At which pressure the volume per atom of Hf3GeO8 (Pmm2) reaches 10.1 Å³, within 0.1 Å³, is determined below by a series of PBEsol calculations in VASP. The available runs are restricted to the settings 0, 3, 6 and 12 GPa.

The first run, at 0 GPa, gives 10.7 Å³. It is known that pressure lowers the volume per atom. With the present value too high, the appropriate next setting is 3 GPa, and it gives 10.5 Å³. The direction of the last step was correct, but the target was not reached. Continuing to 12 GPa gives 10.1 Å³. This meets the target within the tolerance, and the search is concluded.